We are looking among 14 crystals of space group P3m1 that contain platinum for one with an elastic constant C11 of 358 GPa, give or take 10 GPa. Each candidate is calculated separately with PET-OMat-S in UPET 0.3.1. The table shows the formation energy of every candidate, taken from earlier calculations.

| candidate | formation energy (eV/atom) |
|---|---|
| Co2NiPt | 0.007 |
| CuAgPt | −0.049 |
| Mn3PtRu2Sb3 | −0.094 |
| Ni2PtIrSi2 | −0.478 |
| AlCuPt | −0.363 |
| CoNiPt | −0.005 |
| FeCo3Pt2 | 0.022 |
| NiPtGe | −0.283 |
| NiPtRh2 | 0.038 |
| Al6Ni2CuPt | −0.610 |
| NiPtGe3 | −0.148 |
| CoCuPt | 0.014 |
| CoNi4Cu2Pt | 0.059 |
| NiPtRuSi6 | −0.376 |

The choice follows a trend seen for crystals of space group P3m1 that contain platinum. Earlier results show that a higher formation energy mostly comes with a higher elastic constant C11.

The first candidate is Al6Ni2CuPt, and its elastic constant C11 comes out as 219 GPa. That is too low, so the next pick has a higher formation energy: NiPtGe, at −0.283 eV/atom. It gives 240 GPa. Too low. We move to a higher formation energy and take Co2NiPt, with 0.007 eV/atom, which gives 364 GPa. That matches the target 358 GPa within the tolerance, so this is the crystal we wanted.